Which biaxial strain in the (001) plane gives SiGe3O8 (Cmmm) a minimum direct gap of 2.94 eV, within 0.01 eV? Calculations with r2SCAN in VASP 6.6.1 will tell us. Here the choice is fixed in advance: a run is possible at 0, +0.5, +1 and +1.5 % and at no other setting.

The first run, at +1 %, gives 2.99 eV. That's too high, and from one run we can't tell which way to move, so the next run is at +0.5 %. It gives 3.05 eV.

A linear estimate from the last two runs points to about +1.42 %. Taking the nearest available setting, +1.5 %, we get 2.94 eV. So we are within the tolerance of the target and can stop here.